Among 16 crystals that contain selenium, the search is for a crystal with an effective hole mass of 2.738 mₑ, within 0.080 mₑ, and the candidates are taken one by one and calculated with rVV10 using the unnamed code. The table below gives the minimum direct gap of the candidates, taken from earlier calculations.

| candidate | minimum direct gap (eV) |
|---|---|
| MoSe2 (P6_3/mmc) | 1.3 |
| Se2C (Pnma) | 1.9 |
| H16Se2C11 (P-1) | 1.4 |
| PH2SeC8F3 (P-1) | 1.4 |
| H2SeC4N (P2_1/c) | 2.6 |
| WMo3Se12 (Pm) | 0.3 |
| Pt4SeS3O4 (P3m1) | 0.7 |
| MgSc2Se4 (R-3m) | 1.8 |
| Sc2Ge2Se5 (P-3m1) | 0.8 |
| GaAsP2Se6 (R3) | 0.8 |
| Ge6Sn2Te3Se5 (Pm) | 0.6 |
| W2SeS3 (P3m1) | 1.3 |
| Al2TeSe (R3m) | 1.0 |
| Ge7SnSe8 (Cm) | 0.9 |
| InSbSe3 (R3m) | 0.6 |
| PtSn2Se3S3 (Cm) | 0.9 |

Previous results for crystals that contain selenium suggest a common trend: where the minimum direct gap is larger, the effective hole mass is mostly larger as well, and the search draws on this.

1. The search begins with Ge7SnSe8, whose effective hole mass comes out as 0.411 mₑ.
2. The result lies below the target, so the next candidate should have a larger minimum direct gap. This is H2SeC4N, whose minimum direct gap is 2.6 eV, and it yields 2.762 mₑ.

This crystal is therefore the one that was sought, and the search ends here.